# Setting the strain normal to the plane of Ta3NbV2N6 (P321): a search over biaxial strain in the (0001) plane

Search over biaxial strain in the (0001) plane for Ta3NbV2N6 (P321). Goal: strain normal to the plane 0.39 % ± 0.07 %. Each run uses PBE in CP2K 2026.2. The available settings are limited to -1.6, -0.8, +0.8 and +1.6 %.

Starting at −1.6 %, the calculation gives 0.74 %. The value is too high. Since a crystal that is stretched in a plane usually gets thinner across it, the next setting is +0.8 %, which gives −0.33 %. From a straight line through the two latest results, the target is expected near −0.81 %. At −0.8 %, the nearest setting available, the result is 0.35 %. This meets the target of 0.39 % within tolerance, so no further runs are needed.